## The Young's modulus of crystals of four elements and the search for a target value

The task was to find which of 13 crystals of four elements had a Young's modulus of 57.1 GPa, within 7.0 GPa. The Young's modulus was calculated with MACE-MPA-0 in MACE for one candidate at a time. From earlier calculations, the volume per atom of every candidate was already known. These values are listed below.

| candidate | volume per atom (Å³) |
|---|---|
| TiNbMo2N4 (Cm) | 10.5 |
| CaYAgGe (C2/m) | 25.1 |
| TaCo3Ir3Mo (Pm) | 13.5 |
| LiRePb2O6 (Fm-3m) | 12.9 |
| GaNiPdAs (Pmn2_1) | 15.3 |
| MgIn2SnO6 (P-6m2) | 13.2 |
| KMg2InS4 (I-42m) | 25.9 |
| Fe2Co2Ni3Pt (P4mm) | 11.9 |
| V3Ge2Sn2C3 (P3m1) | 16.5 |
| V2Ni6Si3Ge (P3m1) | 11.8 |
| Mn2AlInCo4 (R-3m) | 12.6 |
| NdMn6SiGe5 (P-6m2) | 14.8 |
| Ti2Cr6CN3 (C2) | 10.2 |

Among crystals of four elements, a larger volume per atom had mostly come with a lower Young's modulus in earlier results, so this trend was followed when picking candidates.

1. The search began with TaCo3Ir3Mo. Its Young's modulus came out as 349.0 GPa.
2. The value was too high. The next candidate therefore had a larger volume per atom: KMg2InS4, with 25.9 Å³, which gave 30.8 GPa.
3. A linear estimate based on the last two results gave a volume per atom of about 24.9 Å³. The closest remaining candidate, CaYAgGe at 25.1 Å³, gave 61.3 GPa.

At 61.3 GPa, CaYAgGe was close enough to 57.1 GPa, and the search was complete after three runs.